The density of TaPtS4 (P2/m) was to be brought to 7.907 g/cm³, within 0.020 g/cm³, by choosing the pressure. Each run used LDA in SIESTA. Runs were possible only at 0, 1, 2 and 3 GPa.

The search started at 3 GPa, which gave 8.034 g/cm³. It is known that pressure raises the density. Because the current value was too high, 1 GPa was chosen next. It gave 7.765 g/cm³. A straight line through the two latest runs gave about 2.1 GPa for the target, so the next run was at 2 GPa, the closest available. It gave 7.911 g/cm³. This was within the tolerance, and the search for 7.907 g/cm³ ended after three runs.